Calculations with LDA in SIESTA 5.4.2 are run on 12 films that contain arsenic in turn. The aim is an electron affinity of 4.216 eV. The tolerance is 0.030 eV. Before these calculations, the structures had been relaxed with PBEsol. For each candidate, the band gap is already known from earlier calculations. The table shows these values.

```
candidate	crystal structure	film	band gap (eV)
In5As3P2(11-20)	R3m	8.5 Å	1.056
Ga2AsCl(100)	Pmn2_1	6.0 Å	0.659
Al6SbAsP4(010)	Cm	17.9 Å	0.525
Al2GaAs2P(11-20)	P3m1	5.9 Å	0.306
In2AsP(11-20)	R3m	6.3 Å	0.463
Ga2AsP(11-20)	R3m	5.9 Å	0.223
B2SbAs(11-20)	R3m	3.5 Å	1.116
AlGa2As3(010)	Imm2	12.1 Å	0.884
AlGa4As4P(010)	Cm	7.9 Å	1.032
AlBAsN(11-20)	R3m	8.1 Å	0.648
Al2AsP(11-20)	R3m	9.9 Å	0.777
AlGa4As3P2(100)	I-4m2	7.9 Å	1.030
```

Earlier results for films that contain arsenic show that those with a larger band gap mostly have a smaller electron affinity. This guides the choice of candidates.

Candidate one is Al2AsP(11-20). It yields 4.718 eV. Since the value is too high, the next crystal needs a larger band gap. B2SbAs(11-20) has a band gap of 1.116 eV. Its calculated value is 4.222 eV. This crystal is the one that was looked for. The search ends here.